Finding a crystal with a set product of resistivity and mean free path among crystals of space group P4/mmm

My aim is a crystal among 15 crystals of space group P4/mmm with a product of resistivity and mean free path of 9.0 ×10⁻¹⁶ Ω m², give or take 0.3 ×10⁻¹⁶ Ω m². I run r2SCAN calculations in VASP 6.6.1 for one candidate after another. Here are the known values of the volume per atom for the candidates, taken from earlier calculations.

```
candidate  volume per atom (Å³)
LiCu                     12.565
TaNbRu2                  15.985
Ru3WSi2                  13.129
La2CuAg                  25.864
Zr2Hf2O                  18.409
TaAl                     16.579
CuAu                     14.556
TaNbN2                   10.703
PtRh                     14.541
Pd4SiGe                  15.932
TiTa2Ru3                 15.314
InAg2Sn                  21.087
AgPd2Sn                  16.932
La2CuAu                  25.527
Sc2GaAg                  19.464
```

Among crystals of space group P4/mmm, earlier results show that a larger volume per atom mostly goes with a larger product of resistivity and mean free path. I let this guide which candidate to try. First I calculated TaAl, and the product of resistivity and mean free path is 12.9 ×10⁻¹⁶ Ω m². The value is above the target. I therefore chose TaNbN2, with its smaller volume per atom of 10.703 Å³, and got 4.9 ×10⁻¹⁶ Ω m². Drawing a straight line through the two latest results suggests a volume per atom of roughly 13.714 Å³. The closest remaining crystal is Ru3WSi2, at 13.129 Å³, which yields 11.2 ×10⁻¹⁶ Ω m². From a linear estimate over the last two runs, the volume per atom should be about 12.282 Å³. The closest remaining candidate is LiCu at 12.565 Å³, which gives 8.3 ×10⁻¹⁶ Ω m². None of my four runs produced the crystal I was after. The results and the search rule place its volume per atom between 12.565 Å³ and 13.129 Å³, and no untried candidate on my list has a value there. The closest was LiCu, with 8.3 ×10⁻¹⁶ Ω m².